## Dependence of the lattice parameter c of ZrTa2Nb3N6 (C2/m) on pressure

To locate the pressure that brings the lattice parameter c of ZrTa2Nb3N6 (C2/m) to 6.23 Å (tolerance 0.01 Å), we carried out a series of PBEsol calculations with CP2K. Calculations are available only at the following settings: 0, 4, 8 and 12 GPa.

The first setting, 0 GPa, gives a value of 6.26 Å. Because pressure usually shortens the lattice parameters, a value that is too high indicates on which side the target lies. The next run was therefore made at 4 GPa and yielded 6.23 Å. The tolerance is thus satisfied, and the search terminates after two runs.